Target: a volume per atom of 14.94 Å³ for CoMo2 (fluorite), within 0.05 Å³, to be reached by adjusting the pressure. Runs use rev-vdW-DF2 in CP2K 2026.2. Possible settings: 0, 4, 8 and 16 GPa only.

The first run, at 0 GPa, gives 15.48 Å³.

Next run: 8 GPa, chosen because the value is too high and pressure lowers the volume per atom. It gives 14.97 Å³.

This is within the tolerance, so the search ends.